## Finding a wanted minimum direct gap within crystals that contain sulfur

Which of 12 crystals that contain sulfur has a minimum direct gap of 2.6 eV, within 0.1 eV? To answer this, HSE06 calculations in VASP were run for one candidate at a time. The calculations used structures relaxed beforehand with r2SCAN. Known values of the mean atomic mass for the candidates were as follows.

\begin{tabular}{lrr}
\hline
candidate & structure & mean atomic mass (u) \\
\hline
SrAl2B2S7 & R32 & 32.30 \\
HfS2 & Fd-3m & 80.87 \\
Sc2BeP2S & P-6m2 & 32.16 \\
Cd4Te2SeS & R3m & 101.98 \\
Ba2TiSnS6 & P4mm & 63.36 \\
Al2Se2S & Cm & 48.79 \\
Ba2MgWS6 & Fm-3m & 67.52 \\
CdZnS2 & P-4m2 & 60.48 \\
PbS & rock salt & 119.63 \\
Ca2SeS & R-3m & 47.80 \\
Cd4Se3S & P4/mmm & 89.83 \\
K2LiVS4 & Fddd & 33.04 \\
\hline
\end{tabular}

Earlier data on crystals that contain sulfur linked a higher mean atomic mass with a smaller minimum direct gap in most cases. This relation, limited to crystals that contain sulfur, directed the search.

1. For SrAl2B2S7, the first candidate, the result was 3.5 eV.
2. The result lay above the target. The next candidate, CdZnS2, had a higher mean atomic mass (60.48 u) and gave 2.6 eV.

It matched 2.6 eV within the tolerance, which identified it as the crystal looked for. The search took two runs.